This search concerns BN (P6_3/mmc): which strain along [11-20] under uniaxial stress brings its uniaxial stress to −8.52 GPa, within 2.00 GPa? Each run is a calculation with rev-vdW-DF2 in Quantum ESPRESSO. Calculations are possible at -2, -1, +1 and +2 % and at no other settings.

At +1 %, the first calculation yields 8.13 GPa. It is known that more stretching needs more tensile stress. With the current value too high, this points to −2 % as the next setting, which gives −17.44 GPa.

The last two runs, joined by a straight line, point to about −1.0 %. At −1 %, the nearest setting available, the result is −8.52 GPa. This is within the tolerance, and the search ends here.

All runs described above are listed below in the order in which they were made.

```
strain (%)  uniaxial stress (GPa)
1                            8.13
−2                         −17.44
−1                          −8.52
```